**Determination of the strain along the line at right angles to a shortest lattice vector under uniaxial stress yielding a specified ionisation energy for WMoS4 (single layer)**

An ionisation energy of 5.794 eV, within 0.008 eV, was sought for WMoS4 (single layer) by varying the strain along the line at right angles to a shortest lattice vector under uniaxial stress. All runs were performed with PBE in GPAW. Runs are restricted to the settings 0, +1.5, +3 and +4.5 %.

A first run was made at 0 % and gave 5.843 eV. With the first run placed at the end of the range and its value found to be too high, the settings on one side were excluded. The calculation at +3 % followed and gave 5.775 eV.

A linear estimate from the last two runs places the target near +2.2 %. The run was made at +1.5 %, the closest setting available, and gave 5.814 eV. No setting was found to meet the target. Results for +1.5 % and +3 %, which are adjacent among the available settings, enclose 5.794 eV, yet both lie outside the tolerance. Linear interpolation places the target near +2.3 %. The closest result, 5.775 eV, was obtained for +3 %.